## Selecting among crystals that contain barium by formation energy

This section identifies which of 14 crystals that contain barium reaches a formation energy of -1.660 eV/atom to within 0.090 eV/atom. Each candidate is calculated in turn with PBE in VASP 6.6.1.

Values of volume per atom for all candidates, known from earlier calculations, are collected in the table below.

| candidate | structure | volume per atom (Å³) |
|---|---|---|
| Ba4TaNbAl2O12 | I4/mmm | 13.265 |
| Ba2TiNbO6 | P4/mmm | 13.630 |
| BaSrTiSnO6 | I-4 | 13.469 |
| BaSrZr2Se6 | P-6m2 | 28.507 |
| BaSnS3 | P6_3/mmc | 26.731 |
| BaLaBi2Sb2 | Cm | 36.031 |
| BaMgS2 | R-3m | 25.014 |
| BaNaZrBiO6 | P4/nmm | 14.873 |
| BaSrRhO4 | I4mm | 14.913 |
| BaCaNb2O6 | P4/mmm | 13.528 |
| Ba2CuTeO2 | P4/mmm | 22.923 |
| BaSrTbTaO6 | F-43m | 15.381 |
| Ba3Ca2Bi3 | P-4m2 | 42.092 |
| Ba2AlSbO6 | P4/mmm | 13.361 |

For crystals that contain barium, earlier results indicate that the formation energy is mostly higher where the volume per atom is larger. This trend guides the search.

We start with Ba4TaNbAl2O12, which gives -2.908 eV/atom.

This is below the target, so a crystal with a larger volume per atom is next: BaSnS3, with 26.731 Å³. It gives -1.008 eV/atom.

A straight line through the two most recent results meets the target at a volume per atom near 22.110 Å³. The nearest remaining candidate, Ba2CuTeO2 with 22.923 Å³, gives -1.675 eV/atom.

With a result matching -1.660 eV/atom, this crystal is the one sought, identified after three runs.